The question was which of 14 films with (10-10) faces would give a surface energy of 0.47 J/m², with a tolerance of 0.02 J/m². Candidates were calculated one after the other with Stillinger-Weber in LAMMPS 22 Jul 2025. We started from the mean nearest-neighbour distance of the candidates, which earlier calculations had already provided, as given below.

| candidate | crystal structure | film | mean nearest-neighbour distance (Å) |
|---|---|---|---|
| Zn2CdHg3Se3S3(10-10) | P31m | 6.2 Å | 2.455 |
| CdSe(10-10) | wurtzite | 15.2 Å | 2.619 |
| HgSe(10-10) | wurtzite | 15.1 Å | 2.634 |
| ZnS(10-10) | wurtzite | 6.6 Å | 2.339 |
| CdS(10-10) | wurtzite | 18.2 Å | 2.526 |
| CdTe(10-10) | wurtzite | 16.2 Å | 2.817 |
| Cd6TeSe2S3(10-10) | P31m | 13.0 Å | 2.563 |
| Zn3Cd3TeSe3S2(10-10) | P31m | 12.6 Å | 2.464 |
| Zn3Se2S(10-10) | P6_3mc | 10.3 Å | 2.403 |
| HgS(10-10) | wurtzite | 14.4 Å | 2.536 |
| ZnTe(10-10) | wurtzite | 11.3 Å | 2.642 |
| ZnSe(10-10) | wurtzite | 14.0 Å | 2.454 |
| Zn2SeS(10-10) | P6_3mc | 6.7 Å | 2.380 |
| GaN(10-10) | wurtzite | 11.0 Å | 1.954 |

For films with (10-10) faces, earlier results had shown that the mean nearest-neighbour distance and the surface energy mostly moved in opposite directions, with a larger mean nearest-neighbour distance giving a lower surface energy. We relied on this when choosing.

We started with Zn3Cd3TeSe3S2(10-10), which gave 0.86 J/m². Because the last result was too high, HgSe(10-10), with a larger mean nearest-neighbour distance of 2.634 Å, was calculated next and gave 0.46 J/m². With this result close enough to 0.47 J/m², the search among the crystals was complete.